Here I try to find, out of 15 crystals that contain germanium, one whose formation energy is -1.7064 eV/atom within 0.0900 eV/atom. Each candidate is calculated separately with MACE-MPA-0 in MACE 0.3.16. Earlier calculations provide the volume per atom for each candidate, as follows.

| candidate | volume per atom (Å³) |
|---|---|
| TiNi3Si3Ge (Pm) | 13.354 |
| In2GeSnO7 (Cm) | 14.332 |
| TiCo4Ge (P-6m2) | 11.922 |
| Ga2GeTe (R3m) | 26.977 |
| Ru2GeO (P-6m2) | 12.791 |
| MnMoGe2 (P2_1) | 14.866 |
| RuGe2 (I4/mmm) | 15.341 |
| ZrSi2GeO8 (I-42m) | 10.266 |
| Mg4SiGeSn2O12 (R3) | 10.390 |
| GeBi2Te4 (I-4m2) | 33.893 |
| Si2GeN4 (Cc) | 10.382 |
| ZrFe6SiGe5 (P-6m2) | 13.579 |
| GeSnO4 (Pnc2) | 10.934 |
| SiGe3 (P-6m2) | 22.706 |
| ZrNbGe2S8 (Immm) | 21.089 |

I chose candidates with this in mind: among crystals that contain germanium, earlier results show that the formation energy is mostly higher where the volume per atom is larger.

Starting with MnMoGe2, I obtain a formation energy of -0.1641 eV/atom. Since the value is above the target, I choose ZrSi2GeO8, whose volume per atom is smaller at 10.266 Å³. Its result is -2.4230 eV/atom. From a straight line through the last two points, the target should lie at a volume per atom of about 11.725 Å³. Among the remaining crystals, TiCo4Ge at 11.922 Å³ is closest. It gives -0.1727 eV/atom. A straight line through the last two results puts the target at a volume per atom of about 10.793 Å³. Of the remaining candidates, GeSnO4 comes nearest (10.934 Å³), and it gives -1.7444 eV/atom. This is the crystal I was looking for.